For BaSrHf2O6 (Fm-3m), the biaxial strain in the (110) plane that gives a density of 8.008 g/cm³, within 0.010 g/cm³, is sought here with PBEsol in VASP. The accessible settings are limited to -0.8, 0, +0.8 and +1.6 %, and no intermediate values can be run.

The search starts at −0.8 %, which gives 8.097 g/cm³. Because stretching a crystal usually lowers its density, a value that is too high indicates which side to search next. The choice is +0.8 %, giving 7.928 g/cm³. From a linear estimate through the last two runs, the target lies near +0.04 %. The run at 0 %, the closest available, gives 8.012 g/cm³. The search is complete, since this value is within the tolerance.